To find the share of Al replaced by In at which the lattice parameter c of Al4Sb3As (Amm2) is 12.235 Å, within 0.040 Å, I ran a series of calculations with PBEsol in the unnamed plane-wave code. Runs are possible only at 0, 25, 50, 75 and 100 %, so that is the set of settings to choose from.

My starting point was 100 %, and the result there was 12.812 Å. Since the starting run sat at the extreme end of the range and its result was already too high, the search could only move the other way. I tried 50 % next and got 12.434 Å.

Drawing a straight line through the last two results puts the target at roughly 24 %. The closest setting I could use was 25 %, and there the result was 12.243 Å. Since this lies within the tolerance, the search was complete after three runs.

For reference, the table below lists every run from above in the order it was done.

| share replaced (%) | c (Å) |
|---|---|
| 100 | 12.812 |
| 50 | 12.434 |
| 25 | 12.243 |